## The electron affinity across films that contain lithium: finding a match

The task is to find, among 10 films that contain lithium, a crystal whose electron affinity is 3.27 eV to within 0.06 eV. Each candidate is calculated in turn with PBE0@PBE, using GPAW 26.7.0. The crystal structures used here had been relaxed beforehand with PBEsol. Before starting, we gather the band gap of each candidate from earlier calculations in the following table.

```
candidate          crystal structure                     film  band gap (eV)
LiInO2(11-20)                   R-3m                    4.8 Å            3.4
Li3AgHN(001)                       –  10 Å, Ag at the surface            2.8
LiBiO3(11-20)                   R-3c                   10.8 Å            1.9
Li2Ga2S3O(11-20)                   –    8 Å, O at the surface            4.2
LiSbBr2F2(100)                Pmn2_1                    3.9 Å            4.8
Rb2LiRhCl6(10-10)              P-3m1                    6.0 Å            4.2
LiTaO3(11-20)                    R3c                    7.7 Å            5.7
LiAlO2(001)                 P4_12_12                   11.0 Å            6.3
Li2CO3(001)                     C2/c                   11.2 Å            7.6
Li2TaNbO6(11-20)                 R-3                    7.7 Å            5.4
```

For films that contain lithium, earlier results suggest that a larger band gap mostly goes with a smaller electron affinity. This trend helps us decide which candidate to try next.

As a first candidate we take Li2CO3(001), which gives 0.35 eV.

Too low. A crystal with a smaller band gap should bring us closer, so we try Li2Ga2S3O(11-20) with 4.2 eV, which gives 2.79 eV.

A straight line through the last two results puts the target at a band gap of about 3.5 eV. Nearest remaining: LiInO2(11-20) (3.4 eV), which gives 3.29 eV.

This matches the target of 3.27 eV, so the search stops after three runs.